The task is to find the biaxial strain in the (001) plane that gives Al4Sb3P (Pmm2) a volume per atom of 27.09 Å³ within 0.04 Å³. Each run is a PBEsol calculation in VASP. We can run the calculations at -1, 0, +1 and +2 % and at no other setting.

Starting at -1 %, the result is 26.55 Å³. So far the value is too low. The next setting follows from the fact that stretching a crystal usually gives it more volume, which points to 0 %. Its result is 26.82 Å³.

A linear estimate from the last two points puts the target near +1.0 %. The closest setting that can be run is +1 %, and it gives 27.07 Å³. That result is within the tolerance of the target, which ends the search.